On the biaxial strain in the (100) plane required for a prescribed minimum direct gap of Cd3PbSe4 (Cm)

Calculations with LDA in GPAW 26.7.0 are used to find the biaxial strain in the (100) plane at which the minimum direct gap of Cd3PbSe4 (Cm) is 1.263 eV, within 0.007 eV. Within the present scheme, calculations are possible exclusively at -2.4, -1.2, 0, +1.2 and +2.4 %.

A first calculation at 0 % gives 1.346 eV.
As the result is too high and its dependence on the setting is not yet known, a second run follows at +2.4 %, which yields 1.265 eV.
The target, 1.263 eV, is thus reached within the tolerance after two runs.